At what strain along [100] under uniaxial stress does the minimum direct gap of BaTiO3 (P4mm) come to 4.068 eV, within 0.004 eV? This is settled by calculations with GPAW 26.7.0 using GLLB-SC. Before these calculations, all structures were relaxed using PBEsol. Only the settings -1, -0.5, 0, +0.5 and +1 % are accessible to the calculations, which restricts the comparison to these points.

Starting at 0 %, one obtains 4.092 eV. The result exceeds the target, but one run alone does not reveal which way to move, so a further calculation at +1 % follows and gives 4.047 eV. Drawing a straight line through the last two points suggests roughly +0.53 %, so the run is made at the nearest setting, +0.5 %, which yields 4.069 eV. As this result falls within the tolerance around the target of 4.068 eV, the search stopped at this point.